## Screening crystals that contain zinc for a chosen electronic permittivity

In this example we search 14 crystals that contain zinc for an electronic permittivity of 2.443, allowing 0.100, and we calculate the electronic permittivity of one candidate at a time with r2SCAN+D4 in the unnamed plane-wave code. Before starting, we list the band gap of each candidate, which is known from earlier calculations.

```
candidate          band gap (eV)
MgZnIn4O8 (F-43m)           2.27
ZnCd2S3 (Imm2)              1.80
Zn3CdS4 (P-43m)             2.34
ZnS (P6_3mc)                2.79
CdZnS2 (P-4m2)              1.96
MgZnGaAgS4 (I-4)            2.46
ZnS (zinc blende)           2.75
MgZnCd2S4 (Pm)              2.25
ZnF2 (P4_2/mnm)             4.28
Zn2AlAgS3O (Cm)             1.62
ZnO2 (Pa-3)                 2.90
Zn2AlAgS4 (I-42m)           2.47
MgZnF4 (I4_1md)             5.54
ZnCdTe2 (Pmc2_1)            1.45
```

Since earlier results for crystals that contain zinc mostly pair a larger band gap with a lower electronic permittivity, we can use the band gap to steer the search among these candidates. Our first choice is ZnS (zinc blende), for which we obtain 5.432. Since the result is too high, ZnF2 comes next. Its band gap of 4.28 eV is larger. The calculation gives 2.418. This crystal thus meets the target of 2.443 within the tolerance, and the search is complete after two runs.